We are looking for a crystal with an ionisation energy of 4.4 eV, within 0.1 eV, among 14 films that contain silicon. The ionisation energy of each candidate is calculated with RPBE in GPAW 26.7.0, one by one. The crystal structures were relaxed beforehand with PBE, a different method from the one used for these values.

The band gap of every candidate is known from previous calculations. Here they are:

```
candidate,crystal structure,film,band gap (eV)
SiSnC2(11-20),P6_3mc,6.7 Å,0.572
SiSn(110),zinc blende,"6.4 Å, H-capped",1.557
Si3N4(0001),P6_3/m,7.3 Å,1.791
SiGeO4(100),P2_1,13.2 Å,1.389
SiCO4(110),C222_1,4.5 Å,6.697
SnSiO4(010),Cmmm,6.5 Å,1.633
Si2GeC(11-20),P3m1,7.0 Å,0.275
SiO2(010),Cc,4.4 Å,5.880
SiC(10-10),wurtzite,"13.4 Å, H-capped",2.666
ZnSiN2(010),Pna2_1,9.5 Å,2.470
SiGeN2O(100),P2_1,9.7 Å,2.847
ZrSiO4(001),I4_1/a,10.6 Å,3.781
SiGeSn2(11-20),R3m,"8.7 Å, H-capped",1.002
TiSiC2(11-20),P3m1,6.5 Å,0.806
```

For films that contain silicon, earlier results show that band gap and ionisation energy tend to rise together: a larger band gap mostly means a higher ionisation energy. We use this to pick the next candidate.

Our first calculation, for SiCO4(110), gives 8.1 eV.

The result is above the target, so we turn to a crystal with a smaller band gap, namely SnSiO4(010) (1.633 eV), which gives 7.4 eV.

The value lies above the target. A crystal with a smaller band gap should help, so Si2GeC(11-20) (0.275 eV) is next, giving 4.5 eV.

So this is the crystal we set out to find, and it took three runs to get there.